Using Quantum ESPRESSO 7.5 with PBEsol, candidates from 14 films with (010) faces that contain carbon are calculated one by one until one has a work function of 3.4 eV within 0.1 eV. Listed below is the mean nearest-neighbour distance for each candidate, taken from earlier calculations.

```
candidate,crystal structure,film,mean nearest-neighbour distance (Å)
TiMo3CN(010),Imm2,6.4 Å,2.0352
Ta3CN2(010),Amm2,9.0 Å,2.0354
Ti4CN3(010),C2/m,6.0 Å,1.9974
Si2GeC(010),Cm,5.1 Å,1.9908
Zr2VCN2(010),Imm2,4.5 Å,2.1025
HfTaNbC3(010),Imm2,6.7 Å,2.1766
ZrTiC2(010),Pmmn,4.5 Å,2.1258
TaNb2C3(010),Immm,6.7 Å,2.1492
YNiC2(010),Amm2,6.7 Å,1.7891
Ti3CN2(010),C2/c,9.0 Å,2.0447
Ta3NbC4(010),C2/m,4.7 Å,2.1623
ZrHfCN(010),P2_1/m,8.1 Å,2.1826
Zr2Hf3C5(010),Immm,9.3 Å,2.2652
Zr4CN3(010),C2/m,8.1 Å,2.1812
```

For films with (010) faces that contain carbon, a larger mean nearest-neighbour distance has mostly gone with a smaller work function in earlier results. The choice is guided by that.

With TiMo3CN(010) as the starting point, the result is 4.2 eV.

Since the result exceeds the target, Zr4CN3(010) follows, with a larger mean nearest-neighbour distance of 2.1812 Å, and yields 2.9 eV.

From the last two results, a straight line points to a mean nearest-neighbour distance near 2.1250 Å. Running ZrTiC2(010), at 2.1258 Å, gives 3.4 eV.

This is the crystal that was looked for. It meets 3.4 eV, and the search needed three runs.